Using PBE in GPAW, I looked for the share of Na replaced by Ag at which the band gap of NaLiSe (half-Heusler) equals 0.789 eV to within 0.100 eV. The settings available to me were limited to 0, 25, 50, 75 and 100 %.

At 100 %, the result is 0.207 eV. Because I had started at an extreme setting and fallen short, there was only one direction left to go. I moved to 75 % and obtained 0.730 eV. That is close enough to the target of 0.789 eV, so the search ends after two runs.